**How I found the share of Al replaced by Sc for a chosen density in AlN (P4_2/mnm)**

Here the goal is a density of 3.51 g/cm³ for AlN (P4_2/mnm), to within 0.01 g/cm³, by adjusting the share of Al replaced by Sc. I did the calculations with LDA in CP2K 2026.2. For this I'm restricted to runs at 0, 25, 50, 75 and 100 %.

I started at 75 % and got 3.40 g/cm³. That is too low, and one run doesn't tell me which way to go, so I made a second run at 50 %. It gives 3.34 g/cm³. Wrong direction. Going to 100 %, on the other side, gives 3.51 g/cm³. Since this is within the tolerance, I ended the search here.